### Strain normal to the plane of ZnS (P6_3mc) and the biaxial strain in the (10-10) plane required for a given value

The strain normal to the plane of ZnS (P6_3mc) is to be brought to 0.9 %, within 0.1 %, by adjusting the biaxial strain in the (10-10) plane. Each run is a PBEsol calculation in VASP 6.6.1. Only the settings -1, -0.5, +0.5 and +1 % may be used for the runs.

A first run at +1 % gives -0.8 %. The search has so far produced a value that is too low. Because a crystal that is stretched in a plane usually gets thinner across it, it proceeds to -0.5 %, where the result is 0.4 %. From the last two runs, a linear estimate puts the target at about -1.12 %. At -1 %, the nearest setting to this, the result is 0.9 %. That result lies within the tolerance, and the search is complete.

Table of runs, in order of execution:

```
strain (%)	normal strain (%)
1	-0.8
-0.5	0.4
-1	0.9
```